This work finds, by PET-OMat-S calculations with UPET 0.3.1, the strain along [100] under uniaxial stress for which the volume per atom of Zr2HfNi3 (Amm2) equals 16.607 Å³ to within 0.007 Å³. The accessible settings are limited to 0, +1.2, +2.4 and +3.6 %.

Initially, at 0 %, the value is 16.515 Å³.

Physical reasoning sets the next step: stretching a crystal usually gives it more volume. As the value is too low, the search continues at +2.4 % and obtains 16.606 Å³. Since this matches the target of 16.607 Å³ within the tolerance, no further runs are needed.